Tuning the density of AgAuPt2 (P2/m) by biaxial strain in the (001) plane

The target is a density of 17.24 g/cm³ for AgAuPt2 (P2/m), with an accepted deviation of 0.03 g/cm³. The required biaxial strain in the (001) plane is found from a series of PET-OMat-S calculations in UPET 0.3.1. Runs are possible at the following settings only: -1.5, -0.75, 0, +0.75 and +1.5 %.

The first run is made at 0 % and gives 17.49 g/cm³. So far the result is too high. It is known that stretching a crystal usually lowers its density. The search is therefore moved to +1.5 %, and 17.22 g/cm³ is obtained.

The search therefore ends, the target of 17.24 g/cm³ having been reached within the tolerance after two runs. Interpolating between the calculated points, the setting for exactly 17.24 g/cm³ is estimated to be about +1.389 %.